## Finding the share of Hg replaced by Cd that gives HgTe (zinc blende) a set transverse speed of sound

Which share of Hg replaced by Cd gives HgTe (zinc blende) a transverse speed of sound of 1.334 km/s, within 0.030 km/s? Runs with Stillinger-Weber in LAMMPS settle it. Only 0, 25, 50, 75 and 100 % are available as settings for the runs.

Starting point: 75 %, giving 1.697 km/s. The value is too high, and with only one run the direction is open, so a second run is made at 100 %. Result: 1.843 km/s. The last step went the wrong way, so the next run is on the other side, at 25 %: 1.445 km/s. A linear estimate based on the last two runs gives about 4 %. The closest setting available is 0 %, with 1.335 km/s. The result is close enough to 1.334 km/s, and the search ends here.